## The volume per atom of Co3NiSi4 (R3) as a function of pressure

I looked for the pressure at which Co3NiSi4 (R3) has a volume per atom of 11.18 Å³, allowing 0.03 Å³ either way, and used GFN1-xTB in tblite for every run. The settings are limited to 0, 4, 8 and 12 GPa, so any run has to use one of them.

The first run, at 0 GPa, gave 11.68 Å³. The value so far is too high. Since pressure lowers the volume per atom, I moved to 4 GPa, which gave 11.41 Å³. The last two runs put the target at about 7.4 GPa on a straight line. At 8 GPa, the nearest available setting, I got 11.18 Å³. Since this lies within the tolerance, no further runs were needed. The search took three runs in total.